# Finding the pressure that gives LaAu (Cmcm) a chosen density

The question is which pressure brings the density of LaAu (Cmcm) to 10.74 g/cm³, within 0.01 g/cm³. Calculations with WC in SIESTA answer it. The available settings are 0, 0.5, 1 and 2 GPa. No others can be run.

The first run, at 0 GPa, gives 10.61 g/cm³. So far the result is too low. Since pressure raises the density, the next setting is 1 GPa. It gave 10.74 g/cm³. This matches the target within the tolerance. The search ends here.